### Finding the pressure that gives LuYGaN3 (Imm2) a target mean nearest-neighbour distance

The aim of this search is to find the pressure at which the mean nearest-neighbour distance of LuYGaN3 (Imm2) reaches 2.2394 Å, within 0.0020 Å. Each run is a PET-OMat-S calculation in UPET 0.3.1. Only the settings 0, 3, 6, 9 and 12 GPa can be computed.

The first run, at 0 GPa, gives 2.2654 Å.

A result that is too high can be corrected with a known relation, namely that pressure usually brings the atoms closer together. Following it, the search continues at 3 GPa, which gives 2.2526 Å.

From the last two runs, a linear estimate puts the target at about 6.1 GPa. The run is made at 6 GPa, the nearest available setting, and gives 2.2407 Å.

That is close enough to the target of 2.2394 Å, and the search stops after three runs.